I want to find the biaxial strain in the (11-20) plane at which Zn2SeS (P3m1) has a volume per atom of 20.99 Å³, within 0.04 Å³. For this, I run PBEsol calculations in GPAW. The protocol allows runs at 0, +1, +2 and +3 % and at no other settings.

At 0 %, the first calculation yields 20.73 Å³. So far the value is too low. It is known that stretching a crystal usually gives it more volume. I therefore choose +1 % as the next setting and obtain 20.97 Å³. The target of 20.99 Å³ is reached at +1 %, with 20.97 Å³. This concludes the search after two runs.